We sought the pressure at which the density of YScO3 (R-3c) reaches 5.00 g/cm³ within 0.01 g/cm³, using PBEsol calculations in Quantum ESPRESSO. Calculations are available only at the following settings: 0, 1.5, 3, 4.5 and 6 GPa.

The search started at 0 GPa with a result of 4.93 g/cm³. Because pressure raises the density, a value that is too low indicates on which side the target lies. The next run was therefore made at 1.5 GPa and yielded 4.97 g/cm³. A linear estimate from the last two results places the target near 2.6 GPa. At the closest available setting, 3 GPa, we obtain 5.02 g/cm³. Between the neighbouring settings 1.5 GPa and 3 GPa, the computed values enclose the target of 5.00 g/cm³, yet both lie outside the tolerance. The best available result is therefore that of 3 GPa, 5.02 g/cm³. On linear interpolation, the target would be reached at approximately 2.4 GPa.